# Finding a target density of states near the Fermi level among crystals of space group R-3m that contain nitrogen

Target: a density of states near the Fermi level of 0.268 states/eV per atom, tolerance 0.007 states/eV per atom, among 9 crystals of space group R-3m that contain nitrogen. The calculations use r2SCAN+SOC in the unnamed code and treat one candidate at a time.

The mean nearest-neighbour distance of each candidate is known from earlier calculations and appears below.

```
candidate,mean nearest-neighbour distance (Å)
InCd2N,2.54
YHfN2,2.31
HfTiN2,2.19
Ti3N2,2.09
ZrHfN2,2.26
LaHfN2,2.35
Zn2InN,2.33
W3N2,2.17
Hf3N2,2.27
```

Earlier results for crystals of space group R-3m that contain nitrogen show a trend: as the mean nearest-neighbour distance grows, the density of states near the Fermi level mostly falls. This trend steers the choice of the next candidate.

The first calculation treats HfTiN2 and yields 0.392 states/eV per atom.

Since the value is too high, we choose LaHfN2, whose mean nearest-neighbour distance is larger at 2.35 Å. Its result is 0.264 states/eV per atom.

That is within the tolerance, so this crystal is the one sought. The search stops here.